I search 13 films that contain oxygen for an ionisation energy of 6.74 eV, allowing 0.10 eV. One candidate at a time, I compute the ionisation energy with vdW-DF-C09 in SIESTA 5.4.2. Before these calculations, I relaxed the crystal structures with PBE. The table below shows the band gap for every candidate, taken from earlier calculations.

```
candidate        crystal structure                   film  band gap (eV)
MgSiO3(001)                      –  7 Å, O at the surface            3.2
CdSn2O3(100)                  C2/m                  4.6 Å            1.0
ZrHfO4(100)                  I-4m2                  6.0 Å            3.5
ZrTiO4(001)                   P2/c                 10.3 Å            2.3
ScInO3(100)                   C2/m                 17.5 Å            1.9
TiWO5(100)                  Pmn2_1                  5.7 Å            1.8
BaFe2P2O8(100)                 P-1                  8.1 Å            0.3
MgZnCdO3(11-20)               P3m1                  5.0 Å            1.5
SiGeO4(001)                   P2/c                  4.7 Å            3.5
TaNO(001)                   P2_1/c                  5.2 Å            1.7
CrAuO2(11-20)                 R-3m                  9.1 Å            0.2
HfO2(001)                   rutile                 19.4 Å            3.6
Mg3Si3S2O7(001)                  –  7 Å, S at the surface            1.6
```

I choose using a trend from earlier results for films that contain oxygen: where the band gap is larger, the ionisation energy is mostly higher as well.

1. The first candidate is SiGeO4(001). Its ionisation energy is 7.80 eV.
2. The value is too high, so the next candidate is ZrTiO4(001), with a smaller band gap of 2.3 eV. It yields 6.00 eV.
3. I draw a straight line through the last two results. It meets the target at a band gap near 2.8 eV, so I take MgSiO3(001), with 3.2 eV, and get 6.75 eV.

With this I have found the crystal for the target of 6.74 eV after three runs.